### Finding the thickness of a film with (001) faces at which VW2Si6 (Immm) reaches a target density of states near the Fermi level

The task is to bring the density of states near the Fermi level of VW2Si6 (Immm) to 0.416 states/eV per atom, within 0.010 states/eV per atom, by changing the thickness of a film with (001) faces. Each run is an r2SCAN calculation in VASP 6.6.1. The structures used here come from an earlier relaxation with PBEsol. We can only run the calculation at 4.8, 9.5, 14.3 and 19 Å. No other settings are available.

We start at 4.8 Å. The result is 0.849 states/eV per atom. The first run used the setting at one end of the range, and its result was too high. Only settings on one side remain. The next run uses 9.5 Å and gives 0.494 states/eV per atom. The step helped, but too little. A run further on, at 14.3 Å, gives 0.448 states/eV per atom. The last step went the right way, but not far enough. So we go on to 19 Å. It gives 0.416 states/eV per atom. This is close enough to 0.416 states/eV per atom. The search ends after four runs.